Target: a minimum direct gap of 1.267 eV for WMoSe4 (single layer), within 0.010 eV. Variable: biaxial strain in its plane. Method: r2SCAN in GPAW. The calculations can be done at 0, +1, +2 and +3 % and at no other setting.

Start at 0 %. Result: 1.557 eV. A value that is too high at an end setting leaves one direction open. The search takes that direction. +2 % gives 1.365 eV. Draw a straight line through the last two results. It meets the target at roughly +3.0 %. Next run: +3 %, giving 1.274 eV. That meets the tolerance, and the search stops after three runs.

The following table gives each run in the order it was made.

| strain (%) | minimum direct gap (eV) |
|---|---|
| 0 | 1.557 |
| 2 | 1.365 |
| 3 | 1.274 |